I want to find, among 11 crystals that contain oxygen, one with a band gap of 2.7 eV, within 0.2 eV. I compute the candidates one after another with PBE in GPAW. Earlier calculations give the following formation energy for the candidates.

| candidate | structure | formation energy (eV/atom) |
|---|---|---|
| Zr2HfTiO8 | Cmmm | -3.2951 |
| YAlO3 | C2/m | -3.1020 |
| Cu3PO4F3 | R3 | -1.3184 |
| LaY3O6 | R3 | -3.4988 |
| Tl3As5O9 | P31m | -1.0502 |
| CaCu3Ru4O12 | Im-3 | -1.0505 |
| Sc2CoIrO6 | C2/m | -1.9957 |
| MnPbO4 | Cmmm | -1.1349 |
| Ba2NbRuO6 | P4/mmm | -2.3654 |
| TiSiO4 | Fmmm | -2.8210 |
| ZrSn3O8 | Fmm2 | -1.7542 |

In earlier results for crystals that contain oxygen, the ones with a higher formation energy have mostly shown a smaller band gap. This guides which candidate I try next.

I start with Sc2CoIrO6. Its band gap comes out as 0.4 eV.

With the result below the target, I go to a lower formation energy and calculate Zr2HfTiO8 (-3.2951 eV/atom). It gives 2.5 eV.

The result is close enough to 2.7 eV, so this crystal is my answer.